The task is to find, among 11 crystals of space group P3m1, the one with a maximum zone-centre phonon frequency without LO shift of 847.64 cm⁻¹ within 30.00 cm⁻¹. Calculations with PET-OMat-S in UPET treat the candidates one by one. Earlier calculations give the bulk modulus of each candidate, as the following table lists.

```
candidate    bulk modulus (GPa)
Mg4SiGeO8                   108
MnNiPt                      135
Mg6Cd2Se3S5                  50
AlInB4N6                    241
HfV2WN4                     308
Si2Ge3Sn                     59
V3Al2WC2                    173
Hg6TeS5                      45
InAlN2                      148
InNiCu                       95
VSi4C5                      203
```

In earlier results for crystals of space group P3m1, the maximum zone-centre phonon frequency without LO shift is mostly higher when the bulk modulus is higher. The candidates are chosen with this in mind.

Starting with Hg6TeS5, the search obtains 267.16 cm⁻¹. Too low. A candidate with a higher bulk modulus follows, namely VSi4C5 at 203 GPa, and yields 859.46 cm⁻¹. The search ends here, after two runs, with this crystal as the answer.